# Which of the crystals that contain beryllium has the wanted density

Which of 9 crystals that contain beryllium has a density of 4.7 g/cm³, within 0.1 g/cm³? I calculated the density for one candidate at a time, using PET-MAD-S 1.6 in UPET 0.3.1.

Below is the mean atomic mass of each candidate, which is already known.

| candidate | structure | mean atomic mass (u) |
|---|---|---|
| MgBeC4 | Cmmm | 13.6 |
| Be3CdHgSe5 | Imm2 | 73.5 |
| ZnBeS2 | P-4m2 | 34.6 |
| BeHgS2 | P3m1 | 68.4 |
| ZnBeSe2 | I-42d | 58.1 |
| ZnBePb2As4 | Ama2 | 98.6 |
| Ti3Be2Ga | P-3m1 | 38.6 |
| Be3CdF8 | C2/m | 24.3 |
| Be2TlBO3F2 | R32 | 35.5 |

Among crystals that contain beryllium, a higher mean atomic mass has mostly gone with a higher density in earlier results. That guided the choice here.

I started with ZnBeS2. Its density comes out as 3.4 g/cm³. Since the value is too low, the next choice is ZnBeSe2, whose mean atomic mass is higher at 58.1 u. The result is 4.9 g/cm³. That is too high, so the next candidate has a lower mean atomic mass: Ti3Be2Ga, at 38.6 u. It gives 4.7 g/cm³. So this crystal is the one that was wanted, and no further candidates need to be checked.